At which pressure does the change in volume per atom of BeS (zinc blende) reach -9.82 %, within 0.30 %? Calculations with PET-OMAD-S in UPET answer this. Runs are available only at 3, 6, 9 and 12 GPa.

The first run, at 6 GPa, gives -5.62 %. The value is too high. With only one point, the direction is unclear, so we try 12 GPa, which gives -9.97 %. That is within tolerance, so no further run is needed. The search took two runs.